The aim is to find, among 12 films that contain zinc, one with a work function of 4.15 eV to within 0.06 eV. Candidates are calculated one after another using PBE in VASP 6.6.1.

Known from earlier calculations, the mean nearest-neighbour distance of the candidates is as follows.

| candidate | crystal structure | film | mean nearest-neighbour distance (Å) |
|---|---|---|---|
| Li2Zn3Cu(111) | – | 11 Å, Cu at the surface | 2.495 |
| ZnRuB4(110) | Pmm2 | 4.9 Å | 1.834 |
| Sr2ZnAg3(110) | – | 8 Å, Zn at the surface | 2.922 |
| TiZnNiCu(110) | P4mm | 6.5 Å | 2.491 |
| Mg4ZnPd(100) | C2/m | 20.2 Å | 2.767 |
| Mn2ZnNi(110) | P4/mmm | 6.2 Å | 2.509 |
| ZnBi(010) | Pbca | 12.2 Å | 2.696 |
| Mg3Zn5Al2(100) | – | 8 Å, Al at the surface | 2.676 |
| Zn3Be9S2O10(010) | – | 10 Å, S at the surface | 1.729 |
| NbZn3(111) | – | 9 Å, Zn at the surface | 2.627 |
| Ca2ZnSn(010) | Amm2 | 6.5 Å | 2.951 |
| ZnAl3FeNi3(110) | P4mm | 4.1 Å | 2.466 |

Earlier results for films that contain zinc show that those with a larger mean nearest-neighbour distance mostly have a smaller work function, and this guides the choice.

Calculation begins with TiZnNiCu(110), which gives 4.26 eV.

This is too high, so a crystal with a larger mean nearest-neighbour distance comes next: Mn2ZnNi(110), whose mean nearest-neighbour distance is 2.509 Å. It gives 4.42 eV.

Against expectation from the mean nearest-neighbour distance, the value for Mn2ZnNi(110) lies further from the target. Other factors evidently play a part, and the search continues. A larger mean nearest-neighbour distance is needed after this high result, and Mg3Zn5Al2(100), at 2.676 Å, is calculated next, giving 4.17 eV.

With this value inside the tolerance, the search is complete after three runs.